**Finding the biaxial strain in the (110) plane that gives Rb2LaAgCl6 (Fm-3m) a chosen strain normal to the plane**

Using PET-MAD-S 1.6 in UPET, we will search for the biaxial strain in the (110) plane at which the strain normal to the plane of Rb2LaAgCl6 (Fm-3m) comes to -0.9 %, allowing a deviation of 0.2 %. Before you choose, check which settings are available. The calculations exist only for -1.5, -0.75, +0.75 and +1.5 %.

Starting at +1.5 %, the result is -1.8 %. So far the value is too low. Since a crystal that is stretched in a plane usually gets thinner across it, the next setting should lie on the side this points to, so we try -0.75 %. It gives 1.0 %. Next, we draw a straight line through the last two points. It meets the target near +0.78 %, so we run at +0.75 %, the closest setting, and get -1.0 %. This result is close enough to the target of -0.9 %, and the search stops here after three runs.

All of the runs discussed so far are collected in the following table, from first to last.

```
strain (%)  normal strain (%)
1.5                      -1.8
-0.75                     1.0
0.75                     -1.0
```